Search over 9 crystals of space group P4/mmm that contain oxygen for a refractive index of 2.517, within 0.030. One PBEsol calculation per candidate, run in Quantum ESPRESSO 7.5. From earlier calculations, the minimum direct gap of each candidate is known:

| candidate | minimum direct gap (eV) |
|---|---|
| Na2CaOF2 | 2.211 |
| Mg2SO | 3.124 |
| YBi2ClO4 | 1.493 |
| SrNb2O6 | 2.095 |
| Ba3ZrHf2O9 | 3.477 |
| MgZnO2 | 2.879 |
| Cs2SrV4O12 | 2.616 |
| KLaTi2O6 | 2.050 |
| BaSr2Ti3O9 | 2.089 |

For crystals of space group P4/mmm that contain oxygen, earlier results link minimum direct gap and refractive index: where the minimum direct gap is larger, the refractive index is mostly lower. This sets the order of the search.

Starting with Ba3ZrHf2O9: 2.181. To bring the value up, MgZnO2 is chosen for its smaller minimum direct gap (2.879 eV). Result: 2.075. MgZnO2 went the wrong way despite its minimum direct gap, so the minimum direct gap alone does not decide. Continuing. To bring the value up, BaSr2Ti3O9 is chosen for its smaller minimum direct gap (2.089 eV). Result: 2.543. This crystal matches the target within the tolerance, which ends the search after three runs.